Adjusting the pressure to set the band gap of AlBAs2 (P-4m2)

At which pressure does the band gap of AlBAs2 (P-4m2) reach 0.828 eV, within 0.006 eV? Calculations with r2SCAN in VASP 6.6.1 answer this. Only a discrete set of settings can be examined here, namely 0, 2, 4 and 6 GPa.

The first run, at 4 GPa, gives 0.882 eV. Since the value is too high and a single run gives no direction, a further run follows at 6 GPa. It gives 0.827 eV. The target of 0.828 eV is thus met within the tolerance, and the search ends.